This memo sets out a search among 11 crystals of three elements for a minimum direct gap of 1.8 eV within 0.1 eV, calculating one candidate at a time with revTPSS in VASP 6.6.1. Relaxed structures from r2SCAN served as the starting point for these calculations. The mean atomic mass of each candidate is already known and is listed below.

| candidate | structure | mean atomic mass (u) |
|---|---|---|
| NaTaN2 | R-3m | 58.0 |
| MgZn5O6 | C222 | 37.3 |
| LaAlO3 | P3m1 | 42.8 |
| InTlTe2 | I4/mcm | 143.6 |
| SrMgS2 | P4/mmm | 44.0 |
| KInS2 | R-3m | 54.5 |
| SnSiO4 | P321 | 35.1 |
| Ge2Sb2Se5 | Cm | 87.1 |
| HfTiO4 | Pmc2_1 | 48.4 |
| CoAsS | Pca2_1 | 55.3 |
| YOF | P4/nmm | 41.3 |

The selection draws on earlier results for crystals of three elements, in which a higher mean atomic mass has mostly been accompanied by a smaller minimum direct gap. We began with Ge2Sb2Se5, which gives 0.3 eV. Next comes KInS2, chosen for its lower mean atomic mass of 54.5 u because the last result was too low, and it yields 2.3 eV. The straight line through the two latest results meets the target at a mean atomic mass of about 62.6 u. Among the remaining crystals NaTaN2, with 58.0 u, is closest, and its result is 1.9 eV. That identifies the crystal sought. The search is complete after three runs.